**Picking out one of the crystals that contain yttrium by its maximum zone-centre phonon frequency without LO shift**

Here we have 8 crystals that contain yttrium, and we want the one whose maximum zone-centre phonon frequency without LO shift is 632.0 cm⁻¹, within 20.0 cm⁻¹. We'll compute maximum zone-centre phonon frequency without LO shift candidate by candidate with PET-OMat-S in UPET 0.3.1. We start from the mean atomic mass of each candidate, which is already known:

| candidate | mean atomic mass (u) |
|---|---|
| YSc2AlN4 (Cm) | 32.7 |
| YBiSbBrO4 (I4/mmm) | 70.4 |
| Y4Ga3BN8 (Pm) | 43.0 |
| YScAlN3 (Cmmm) | 33.8 |
| TbYGa4 (P6/mmm) | 87.8 |
| KYTaBiO6 (P4mm) | 61.4 |
| YScAl2N4 (Pm) | 30.5 |
| YPt3 (Cu3Au type) | 168.5 |

So to pick the next candidate, we lean on what earlier results show for crystals that contain yttrium: those with a higher mean atomic mass mostly have a lower maximum zone-centre phonon frequency without LO shift.

We start with YScAl2N4, and its maximum zone-centre phonon frequency without LO shift comes out at 699.2 cm⁻¹. Since the result is above the target, we pick YSc2AlN4 with its higher mean atomic mass of 32.7 u. That gives 629.9 cm⁻¹. So the search stops here: this crystal is the one, found after two runs.